**The effective hole mass across crystals with the rock-salt structure and the search for a chosen value**

The question addressed here is which of 8 crystals with the rock-salt structure has an effective hole mass of 0.337 mₑ, within 0.030 mₑ. The effective hole mass is calculated with AM05 in Elk 10.4.9 for one candidate at a time. Before these calculations were carried out, the crystal structures had been relaxed with a different method, PBEsol. As a starting point, the table below collects the band gap of each candidate, as obtained in earlier calculations.

\begin{tabular}{lr}
\hline
candidate & band gap (eV) \\
\hline
SrSe & 2.12 \\
NaCl & 5.18 \\
MgSe & 1.82 \\
KH & 3.37 \\
CaSe & 1.92 \\
RbH & 2.84 \\
TlI & 1.89 \\
TlCl & 2.22 \\
\hline
\end{tabular}

Among crystals with the rock-salt structure, a larger band gap has mostly gone together with a larger effective hole mass in earlier results, which provides a guide for the search.

The search begins with NaCl, whose effective hole mass comes out as 1.292 mₑ. Because the value exceeds the target, TlCl is tried next, since its band gap of 2.22 eV is smaller. It returns 0.418 mₑ. Drawing a straight line through the two most recent results places the target near a band gap of 1.95 eV, so CaSe, the closest of those left at 1.92 eV, is calculated next and yields 0.386 mₑ. The result is too high, so a candidate with a smaller band gap is needed, and MgSe, at 1.82 eV, gives 0.349 mₑ. This crystal is therefore the one that was sought, and the search ends here.